Reaching a target mean nearest-neighbour distance in NaInGeS4 (P6_3) by varying the pressure

This study searches for the pressure that brings the mean nearest-neighbour distance of NaInGeS4 (P6_3) to 2.324 Å, to within 0.002 Å, using PBE calculations in VASP. Runs can be performed at 0, 2, 4 and 8 GPa, and at no settings in between.

At 0 GPa, the first calculation gives a value of 2.369 Å.
At this point the result is too high. It is known that pressure usually brings the atoms closer together. This points the search toward 2 GPa, where the value is 2.364 Å.
Since the change was in the right direction but too small, the next calculation goes further, to 4 GPa, and gives 2.360 Å.
The last step brought the value closer but not far enough, so 8 GPa is tried next, with a result of 2.324 Å.
The value is close enough to the target, and the search ends after four runs.

The runs discussed above are summarized below, listed in the sequence in which they were made.

| pressure (GPa) | mean nearest-neighbour distance (Å) |
|---|---|
| 0 | 2.369 |
| 2 | 2.364 |
| 4 | 2.360 |
| 8 | 2.324 |